# Screening crystals that contain oxygen for a target band gap

Task: find which of 14 crystals that contain oxygen has a band gap of 3.4 eV, within 0.2 eV. The band gap is calculated for one candidate at a time, with PBE+D3 in Quantum ESPRESSO. Structures were not relaxed in these runs. They had been relaxed earlier with PBEsol.

The search starts from the known mean atomic mass of each crystal, listed here.

```
candidate   structure  mean atomic mass (u)
BaTeO3         P2_1/m                    63
Si2GeSnO8        Immm                    31
BaSrO4           Amm2                    48
SiO2         P6_3/mmc                    20
GeSnO4           Cmmm                    43
KLaSn2O6        I-42m                    51
SiGeO4        P-42_1m                    27
Si2GeSnO8        Pmmm                    31
Ca2AgIO6        Fm-3m                    41
In2SiGeO7          Cm                    40
SrCa3O4         Pm-3m                    34
SiGeO4             C2                    27
CO2                C2                    15
Ba3Sr2CdO6       Pmmm                    66
```

In earlier results for crystals that contain oxygen, mean atomic mass and band gap mostly move in opposite directions. A higher mean atomic mass points to a smaller band gap. The next candidate is picked on that basis.

SiO2 is calculated first and gives 5.4 eV. Too high, so we look for a higher mean atomic mass. SrCa3O4 has 34 u. It gives 3.4 eV. That matches the target of 3.4 eV. This is the crystal sought.